The goal is a Debye temperature of 443.7 K, within 20.0 K. We test 13 crystals of space group P-43m that contain phosphorus one by one, using r2SCAN in VASP.

Earlier calculations give the mean nearest-neighbour distance of each candidate:

| candidate | mean nearest-neighbour distance (Å) |
|---|---|
| Ga4As3P | 2.408 |
| Si3P4 | 2.271 |
| Cu3PSe4 | 2.349 |
| B4As3P | 2.018 |
| Al3InP4 | 2.398 |
| B4P3N | 1.795 |
| Ga4PN3 | 2.036 |
| In4AsP3 | 2.572 |
| In4PN3 | 2.241 |
| In4Sb3P | 2.697 |
| Ga4Sb3P | 2.510 |
| Al4As3P | 2.415 |
| AlIn3P4 | 2.451 |

Earlier results for crystals of space group P-43m that contain phosphorus show that a larger mean nearest-neighbour distance mostly goes with a lower Debye temperature. This guides the choice.

The first candidate is Si3P4. Its Debye temperature comes out at 602.1 K. This is too high, so a crystal with a larger mean nearest-neighbour distance is next: Al4As3P, with 2.415 Å. It gives 437.1 K. This crystal matches the target of 443.7 K. No further candidates are needed.